Question: which biaxial strain in the (10-10) plane brings the maximum atomic spin moment of Fe2Ni (CdI2 type) to 2.39 μB, within 0.01 μB? We use PBEsol calculations in VASP to find out. You can run the calculation at -0.75, 0, +0.75 and +1.5 %, but at no other setting.

The first run is at 0 %. It gives 2.42 μB. This is too high. One run does not show which way to go. So we make a second run at -0.75 %. It gives 2.39 μB. That meets the target of 2.39 μB. No more runs are needed.